Screening crystals of space group R-3m by formation energy

One at a time, candidates from 12 crystals of space group R-3m are calculated with PBEsol in Quantum ESPRESSO 7.5 until one shows a formation energy of -1.26 eV/atom, within 0.08 eV/atom. Previous calculations provide the mean nearest-neighbour distance for all candidates.

<table>
<tr><th>candidate</th><th>mean nearest-neighbour distance (Å)</th></tr>
<tr><td>Zn2Co3Ni3C2</td><td>1.9989</td></tr>
<tr><td>CoAgO2</td><td>2.0744</td></tr>
<tr><td>RhPb</td><td>2.7780</td></tr>
<tr><td>Ti3NO3</td><td>1.9277</td></tr>
<tr><td>Sc3Al2N5</td><td>2.1364</td></tr>
<tr><td>HfNb</td><td>3.0199</td></tr>
<tr><td>Al2AsP</td><td>2.5475</td></tr>
<tr><td>NaP3</td><td>2.2357</td></tr>
<tr><td>Mn3ZnO4</td><td>2.1670</td></tr>
<tr><td>HgGeTe2</td><td>2.9450</td></tr>
<tr><td>Rh4SbAs</td><td>2.4684</td></tr>
<tr><td>PtSn3S8</td><td>2.4631</td></tr>
</table>

The choice of candidates rests on earlier results for crystals of space group R-3m: in these, a larger mean nearest-neighbour distance usually comes with a higher formation energy.

The first candidate is RhPb, whose formation energy comes out as 0.13 eV/atom.

The result is too high. The next candidate therefore has a smaller mean nearest-neighbour distance: Mn3ZnO4, at 2.1670 Å, which gives -1.24 eV/atom.

This crystal is therefore the one sought, and the search ends.